Screening films with (110) faces for a target ionisation energy

Which of 16 films with (110) faces has an ionisation energy of 5.9 eV, within 0.1 eV? Candidates are calculated one at a time with PBEsol in GPAW 26.7.0.

The table lists the mean nearest-neighbour distance for each candidate, taken from earlier calculations.

```
candidate,crystal structure,film,mean nearest-neighbour distance (Å)
SnSe2(110),I-42d,8.2 Å,2.476
In2AsP(110),I-42d,6.3 Å,2.554
HgSe(110),–,"9 Å, Se at the surface",2.597
ZnF2(110),rutile,6.7 Å,1.966
SnS(110),rock salt,12.2 Å,2.647
HfTiO4(110),I4_1md,9.4 Å,1.893
CsKCl2(110),–,"9 Å, Cs at the surface",3.097
GeSnTe2(110),P4/mmm,12.2 Å,2.838
In2Ge2O7(110),C2/m,15.7 Å,1.839
MgGeP2(110),I-42d,4.1 Å,2.293
Cs2RbI3(110),I4/mmm,15.1 Å,3.691
CsBr(110),CsCl type,9.0 Å,3.643
Na3Bi(110),Fm-3m,5.4 Å,3.136
ZrO2(110),I4_1/amd,7.1 Å,1.986
GaB2As3(110),Cmc2_1,5.4 Å,2.095
Ge2N2O(110),Cmc2_1,14.8 Å,1.796
```

Among films with (110) faces, earlier results show that a larger mean nearest-neighbour distance mostly goes with a lower ionisation energy. This guides the choice of candidates. Run 1: MgGeP2(110), giving 5.6 eV. Too low. A candidate with a smaller mean nearest-neighbour distance is next, GaB2As3(110) (2.095 Å), which gives 5.2 eV. The step to GaB2As3(110) led away from the target, which shows that mean nearest-neighbour distance is only a rough guide. The search proceeds. To raise the result, Ge2N2O(110) is tried, with a smaller mean nearest-neighbour distance of 1.796 Å. It gives 6.6 eV. The linear estimate from the last two results is a mean nearest-neighbour distance of about 1.946 Å. The closest candidate left is ZnF2(110), at 1.966 Å, which gives 8.4 eV. The result for ZnF2(110) moved away from the target, against the rule of thumb, so mean nearest-neighbour distance is not all that counts. The search continues. Since the value is too high, the next candidate is ZrO2(110), whose mean nearest-neighbour distance is larger (1.986 Å). Result: 5.9 eV. This crystal is the one sought, and the search ends.